The question for In6AsP5 (Pm) is which biaxial strain in the (001) plane puts its density at 4.78 g/cm³, allowing 0.01 g/cm³ either way. We find out with PET-OMAD-S calculations in UPET. Only the settings 0, +1, +2 and +3 % were available for the calculations.

Starting with 0 %, we get 4.92 g/cm³.

The value so far is too high. Since stretching a crystal usually lowers its density, the next setting should lie on the side that corrects this, so we try +1 %, which gives 4.85 g/cm³.

A straight line through the last two runs reaches the target at about +2.0 %. The nearest available setting is +2 %, which gives 4.78 g/cm³.

That is close enough to the target of 4.78 g/cm³, and the search stops after three runs.